For Hf3TiTe8 (P2/m), we search for the biaxial strain in the (001) plane that gives a strain normal to the plane of 0.8 % within 0.1 %, calculating each setting with PBE+D3(BJ) in GPAW. Keep in mind that calculations are available only at -1.5, -0.75, +0.75 and +1.5 %, so the answer has to be one of these settings.

Starting at +0.75 %, we find -0.3 %. So far the result is too low. Recall that a crystal that is stretched in a plane usually gets thinner across it. Following that, we try -1.5 % next and obtain 0.8 %. This meets the target of 0.8 % within the tolerance, so no further runs are needed.